**Adjusting pressure to obtain a given volume per atom for YSc2Al3O9 (Cmmm)**

Calculations with SevenNet-0, run in SevenNet 0.13.0, are used to locate the pressure at which the volume per atom of YSc2Al3O9 (Cmmm) comes to 9.872 Å³, with a tolerance of 0.010 Å³. Calculations are available at 0, 2, 4 and 6 GPa and at no other settings.

At 0 GPa, the starting point, the result is 10.068 Å³.

The value so far is too high. Since pressure lowers the volume per atom, the next setting is 2 GPa, which gives 9.965 Å³.

Fitting a straight line to the last two runs gives an estimate of about 3.8 GPa for the target. With 4 GPa as the nearest available setting, the result is 9.866 Å³.

The target of 9.872 Å³ is thereby met within the tolerance, after three runs in all.